**Finding the biaxial strain in the (10-10) plane at which AlN (wurtzite) reaches a target minimum direct gap**

At which biaxial strain in the (10-10) plane does the minimum direct gap of AlN (wurtzite) reach 3.872 eV, within 0.040 eV? We answer this with PBE calculations in FLEUR. Before these calculations, all structures had been relaxed with PBEsol. Only a fixed set of settings can be used. These are 0, +1, +2 and +3 %.

We begin with +1 % and obtain 4.103 eV. The result is too high, and one run cannot tell us which way to move. At +3 % we get 3.779 eV. By a straight line through the last two runs, the target lies near +2.4 %. The nearest setting is +2 %. It yields 3.989 eV. The search ends without a match. The settings +2 % and +3 % are next to each other, and 3.872 eV lies between their results. Both miss the tolerance. +3 % comes closest, at 3.779 eV. Linear interpolation between the two gives about +2.6 %.